# Matching a required elastic constant C44 within a set of crystals of space group P4/mmm

Among 10 crystals of space group P4/mmm, I look for an elastic constant C44 of 12.2 GPa within 2.0 GPa. Each candidate is calculated in turn with PET-MAD-S 1.6 in UPET. The table gives the volume per atom of every candidate, as obtained in earlier calculations.

```
candidate  volume per atom (Å³)
ZrTiN2                     11.0
Sr2VInO6                   12.8
InPt6Bi                    16.9
InPt6Sb                    16.4
InPt6P                     15.4
InPt6As                    15.8
CaMg2Pb                    27.8
NaCuBr2                    22.1
RbNaMg2F6                  12.5
BaSrH4                     18.6
```

Earlier results for crystals of space group P4/mmm show that those with a larger volume per atom mostly have a lower elastic constant C44. I use this trend to guide the choice of the next candidate.

1. For the first candidate, BaSrH4, the calculation gives 31.3 GPa.
2. The result exceeds the target. I therefore choose NaCuBr2, whose volume per atom is larger at 22.1 Å³, and obtain 12.1 GPa.

This crystal is the one sought, as its value is close enough to 12.2 GPa to meet the tolerance.